## Reaching a target volume per atom in Sr2HfTiO6 (P4/mmm) through the biaxial strain in the (001) plane

The question is at which biaxial strain in the (001) plane the volume per atom of Sr2HfTiO6 (P4/mmm) reaches 12.403 Å³, within 0.040 Å³. I answered it with PBEsol calculations in VASP. Calculations can only be done at -2, -1, 0, +1 and +2 %.

A first calculation at 0 % returns 12.783 Å³. So far the value is too high. The next setting follows from the fact that stretching a crystal usually gives it more volume, which points to −1 %. Its result is 12.592 Å³. From the last two runs, a linear estimate lands at about −2.0 %. At −2 %, the closest setting available, the result is 12.406 Å³. The value is acceptably close to 12.403 Å³, so no further runs are needed.